Which of 14 crystals that contain hafnium has a shear modulus of 90 GPa, within 4 GPa? The shear modulus is calculated with PET-OMat-S in UPET, one candidate at a time. Earlier calculations give the volume per atom of each candidate:

```
candidate	volume per atom (Å³)
ZrHf3N4 (R-3m)	11.78
HfNbSi4 (Amm2)	15.73
Hf3SnC4 (P-43m)	16.23
HfV2WSi4 (Pm)	14.56
Zr3HfN4 (Cmmm)	12.02
HfTiSiGe (Pm)	16.74
HfTa2Nb2N5 (R3m)	11.09
Hf3Ru3BiAsP (P-6)	17.36
HfWCN (R3m)	11.21
ZrHf2CrC4 (C2/m)	11.73
Hf5TaN6 (P2/m)	11.49
Zr3Hf2In (P-6m2)	23.11
Hf2TiCN2 (Imm2)	11.33
ZrHf3O8 (C222)	14.25
```

Earlier results hold a useful trend for crystals that contain hafnium. Their shear moduli mostly fall as their volumes per atom rise, so a larger volume per atom points to a lower shear modulus, and this guides the choice.

For the first candidate, Hf3Ru3BiAsP, the result is 61 GPa. The result is too low. With a smaller volume per atom of 14.56 Å³, HfV2WSi4 is next and gives 92 GPa. Its value matches the target of 90 GPa within the tolerance, so this is the crystal we were looking for.